The aim is to find, among 12 crystals of space group R3, a crystal whose band gap is 2.25 eV to within 0.10 eV. Each candidate is calculated in turn with r2SCAN using GPAW 26.7.0.

From earlier calculations, the formation energy of each candidate is already known:

| candidate | formation energy (eV/atom) |
|---|---|
| K6NbPSe8 | -1.17 |
| LuYAl2O6 | -3.38 |
| Al2Cu3S6 | -0.70 |
| CsKPbH6O6 | -1.25 |
| Ru4SiGe3 | -0.36 |
| TaWMoN3 | -0.64 |
| ScGaIn2O6 | -2.37 |
| Nb3AlPtMo3 | -0.28 |
| Be4InAu3 | 0.01 |
| AlGaIn2S6 | -0.83 |
| Mg2Ge2N3Cl3 | -0.77 |
| CuPdSn2 | -0.24 |

Earlier results for crystals of space group R3 show that those with a higher formation energy mostly have a smaller band gap, which helps guide the choice of the next candidate.

1. Starting with AlGaIn2S6, the calculation gives 1.40 eV.
2. Being too low, this calls for a candidate with a formation energy that is lower. CsKPbH6O6, at -1.25 eV/atom, gives 2.83 eV.
3. A linear estimate from the last two results points to a formation energy of roughly -1.08 eV/atom. The nearest remaining crystal is K6NbPSe8 (-1.17 eV/atom), and its result is 2.24 eV.

That matches the target of 2.25 eV, and the search ends after three runs.